# Tuning SiGe (zinc blende) to a wanted minimum direct gap by varying the strain along [110] under uniaxial stress

To find the strain along [110] under uniaxial stress that brings the minimum direct gap of SiGe (zinc blende) to 1.414 eV (within 0.010 eV), I ran a series of HLE17 calculations with VASP. Before these calculations, the structures had been relaxed with a different method, HSE06. Only the following settings are available for the runs: 0, +0.75, +1.5 and +2.25 %.

Starting at 0 %, the run gives 1.599 eV. Too high on the first try, and that try was already at one end of the range. So the remaining candidates all lie on one side, and the next run uses +0.75 %, giving 1.513 eV. A straight line through the last two runs reaches the target at about +1.61 %. The nearest available setting is +1.5 %, which gives 1.417 eV. That meets the target within the tolerance, and the search ends here.